The question is which biaxial strain in the (001) plane brings the static permittivity of CaClF (P4/nmm) to 9.01, within 0.06. Each run uses LDA in VASP. Runs can be made at -1.5, -0.75, 0, +0.75 and +1.5 % and at no other settings.

The first run, at 0 %, gives 9.24. That is too high, and one run does not show which way to go. A second run at -0.75 % gives 8.98. That meets the target of 9.01 within tolerance. The search stops here, after two runs. Between runs, interpolation places exactly 9.01 near -0.663 %.